Which of 12 crystals of space group P3m1 that contain lead has a density of 5.753 g/cm³, within 0.200 g/cm³? We calculate the density one candidate at a time with PBEsol in the unnamed plane-wave code. Here are the candidates together with their known mean atomic mass.

```
candidate	mean atomic mass (u)
Ge15Pb	81.0
GeSnPb2	151.4
Ge9Sn4Pb3	109.4
SnPbC2	87.5
Cd4Pb2SeS5	91.9
Si7PbC8	31.2
SiGe2PbO8	42.4
SiPbC2	64.8
Si7Pb5	102.7
GePbC2	76.0
Zn5PbTe3Se3	96.2
Si11Pb	43.0
```

In earlier results for crystals of space group P3m1 that contain lead, mean atomic mass and density mostly rise together: a higher mean atomic mass tends to mean a higher density.

Our first calculation is for Si11Pb, and it gives a density of 3.357 g/cm³. The value falls short, so we look for a higher mean atomic mass. Cd4Pb2SeS5 has 91.9 u and gives 5.441 g/cm³. From a straight line through the last two points, the target should sit at a mean atomic mass of about 99.2 u. Zn5PbTe3Se3, at 96.2 u, is the closest one left and gives 5.891 g/cm³. That matches the target of 5.753 g/cm³, so this is the crystal we were looking for, found after three runs.